## Searching crystals of space group P4_2/mnm for a crystal of given mean nearest-neighbour distance

I looked for a crystal among 12 crystals of space group P4_2/mnm whose mean nearest-neighbour distance is 1.76 Å to within 0.03 Å, computing one at a time with SCAN in VASP. The table gives the mean atomic mass, known beforehand for all candidates.

| candidate | mean atomic mass (u) |
|---|---|
| MgSe | 51.64 |
| SiO2 | 20.03 |
| TiS2 | 37.33 |
| HfO2 | 70.16 |
| MgS | 28.18 |
| Ga3Ir | 100.35 |
| BeO | 12.51 |
| TiO2 | 26.62 |
| TiSe2 | 68.60 |
| GeO2 | 34.88 |
| MgTe | 75.95 |
| Ga3Co | 67.03 |

For crystals of space group P4_2/mnm, previous calculations show mean atomic mass and mean nearest-neighbour distance mostly rising together: a higher mean atomic mass, a larger mean nearest-neighbour distance. The choice follows from that.

Ga3Co goes first and gives a mean nearest-neighbour distance of 2.33 Å.

Too high. A lower mean atomic mass should help, so TiO2 (26.62 u) comes next and yields 1.95 Å.

Since the value is too high, the next candidate is BeO, whose mean atomic mass is lower (12.51 u). Result: 1.61 Å.

A linear estimate from the last two points gives a mean atomic mass of about 18.73 u. SiO2 (20.03 u) is nearest and gives 1.76 Å.

This crystal fits, so the search stops.